Biaxial strain in the (001) plane required for a target volume per atom of PtBiTe (P2_13)

The biaxial strain in the (001) plane is sought at which PtBiTe (P2_13) has a volume per atom of 25.72 Å³ within 0.01 Å³. Each run is a SevenNet-0 calculation in SevenNet 0.13.0. Runs can be performed at -0.5, 0, +0.5 and +1 % and at no other setting.

The first run, at −0.5 %, gives 25.63 Å³. So far the value is too low, and stretching a crystal usually gives it more volume. This points to +0.5 %, which gives 25.81 Å³. A linear estimate from the last two runs puts the target near 0.00 %. The closest setting available is 0 %, which gives 25.72 Å³. This meets the target within the tolerance, and no further runs are needed.

The runs are given below in the sequence in which they were performed.

```
strain (%)  volume per atom (Å³)
−0.5                       25.63
0.5                        25.81
0                          25.72
```